Which strain along [1-100] under uniaxial stress brings the volume per atom of LaGaO3 (R-3c) to 11.869 Å³, within 0.010 Å³, can be answered with r2SCAN calculations in the unnamed plane-wave code, and that is what was done here. The choice is restricted to 0, +1.2, +2.4 and +3.6 %, since those are the only settings at which runs can be made.

A first calculation at 0 % comes out at 11.790 Å³.

The value so far is too low, and since stretching a crystal usually gives it more volume, the next setting to try is +2.4 %, which gives 11.909 Å³.

From a straight line through the last two runs, the target should be met at around +1.6 %. The closest setting is +1.2 %, and it gives 11.847 Å³.

The target of 11.869 Å³ lies between the results for +1.2 % and +2.4 %, which are neighbouring settings, but neither result is within the tolerance. The closest is +1.2 % at 11.847 Å³, and a straight line between the two results would reach the target at about +1.6 %.

Putting the runs together in the order they were made gives the following table.

```
strain (%)  volume per atom (Å³)
0                         11.790
2.4                       11.909
1.2                       11.847
```